# Search over biaxial strain in the (010) plane for a target density in TaBi2SbO8 (Cm)

The target is a density of 8.54 g/cm³ ± 0.02 g/cm³ for TaBi2SbO8 (Cm). The biaxial strain in the (010) plane is varied, and each setting is evaluated with PBEsol in GPAW 26.7.0. Only the settings -0.75, 0, +0.75 and +1.5 % can be used for the runs.

The first run, at 0 %, gave 8.64 g/cm³. Because stretching a crystal usually lowers its density, a result that is too high indicates on which side the next setting lies. +0.75 % was therefore run, giving 8.53 g/cm³. With this result inside the tolerance, the search was concluded after two runs. An exact value of 8.54 g/cm³ would be expected at approximately +0.682 %, by interpolation between the runs.